This search looks among 11 crystals that contain calcium for an effective electron mass of 0.56 mₑ, within 0.01 mₑ, calculating one candidate at a time with r2SCAN+rVV10 in VASP. Before these calculations, all structures were relaxed with PBEsol.

From earlier calculations, the band gap is known for every candidate:

```
candidate             band gap (eV)
CaLi2Nb2O7 (Cmcm)             2.408
Ca2TiSnO6 (I4/m)              3.643
CaZnS2 (Pmmn)                 2.687
CaLiP (P-62m)                 1.730
Rb3Ca2Cl7 (I4/mmm)            5.603
CaPbF4 (R-3m)                 4.919
SrCaLi4Nb4O14 (Amm2)          2.419
CaZnO2 (Pmmn)                 3.087
Ca2Zn2SO3 (Pmm2)              1.823
CaZnSO (Pmm2)                 2.387
CaF2 (fluorite)               7.878
```

Earlier results for crystals that contain calcium show that those with a larger band gap mostly have a larger effective electron mass, and this guides the choice.

1. First, CaPbF4 is calculated, giving 0.58 mₑ.
2. Ca2TiSnO6 follows, as its band gap of 3.643 eV is smaller and the last result was too high. The result is 0.79 mₑ.
3. With Ca2TiSnO6, the result moved away from the target, against expectation from band gap. Other factors play a part, and the search goes on. Since the result is too high, CaLiP is chosen for its smaller band gap (1.730 eV). It gives 0.39 mₑ.
4. The last two results, joined by a straight line, suggest a band gap near 2.543 eV. Next is SrCaLi4Nb4O14 (2.419 eV), the closest remaining, with 0.56 mₑ.

This matches the target of 0.56 mₑ within the tolerance, and after four runs the crystal sought has been found.